# Among crystals of space group Cm, a crystal with a given density

One at a time, 14 crystals of space group Cm are calculated with MACE-MPA-0 in MACE 0.3.16 until one shows a density of 6.8 g/cm³, within 0.2 g/cm³. Each candidate's mean atomic mass is known beforehand and appears in the table below.

| candidate | mean atomic mass (u) |
|---|---|
| SnPb3TeSe3 | 138.10 |
| K3TaNb2O9 | 41.87 |
| Ni5Pd2IrSi8 | 57.70 |
| GeSnTe2 | 111.63 |
| Si5Ge2 | 40.81 |
| La2TaPO8 | 51.48 |
| Mg4Se3S | 45.77 |
| Zn5Se2S3 | 58.10 |
| Ge7Sn | 78.39 |
| Si5GeSn2C2 | 47.45 |
| Al12BiSb4AsP6 | 53.36 |
| Sr2MgCd3Bi2Sb2 | 119.83 |
| AlGaIn2SbAs3 | 84.11 |
| Hf2TaN3 | 96.66 |

Among crystals of space group Cm, a higher mean atomic mass has mostly gone with a higher density in earlier results, and this guides the search. To begin with, Ni5Pd2IrSi8 is calculated and yields 7.3 g/cm³. Too high a result calls for a lower mean atomic mass, and La2TaPO8, with 51.48 u, gives 6.8 g/cm³. The crystal thus meets the target within the tolerance, and the search ended.